BaSrCu2S2F2 (P4mm): adjusting shear strain between [110] and [001] to reach a set mean nearest-neighbour distance

Goal: a mean nearest-neighbour distance of 2.4858 Å (within 0.0005 Å) for BaSrCu2S2F2 (P4mm), reached by changing the shear strain between [110] and [001]. Calculations were done with BEEF-vdW in VASP. The possible settings were 0, +1.2, +2.4 and +3.6 %, and runs were restricted to these.

Starting at 0 %, we obtained 2.4964 Å.

After the first run at the end of the range gave too high a value, the only settings left were on one side of it. We ran +2.4 % next. The result was 2.4898 Å.

The last two runs, joined by a straight line, pointed to about +3.9 %. The next run was at +3.6 %, the nearest available setting, and gave 2.4857 Å.

With that, the target was met and the search was closed.

For reference, all runs are given below in the order in which they were performed.

```
strain (%)  mean nearest-neighbour distance (Å)
0                                        2.4964
2.4                                      2.4898
3.6                                      2.4857
```